# Setting the in-plane stress of W4MoN5 (P-6m2) through the biaxial strain in the (0001) plane

Here is the question. At which biaxial strain in the (0001) plane does the in-plane stress of W4MoN5 (P-6m2) reach −8.067 GPa, within 1.000 GPa? We answer it with PBEsol calculations in VASP 6.6.1. The catch is that runs exist for -2, -1, +1 and +2 % and for nothing in between.

The search begins at −2 %, which gives −15.978 GPa. Right now we are too low. From physics, more stretching needs more tensile stress. So the next run should use +1 %. That run gives 6.454 GPa. The last two runs define a straight line. That line reaches the target around −0.9 %. So we go to −1 %, which gives −7.400 GPa. That result falls inside the tolerance. The search ends here, with three runs in total.

Below is the full list of runs. Each row is one run, in the order it was made.

```
strain (%)  in-plane stress (GPa)
−2                        −15.978
1                           6.454
−1                         −7.400
```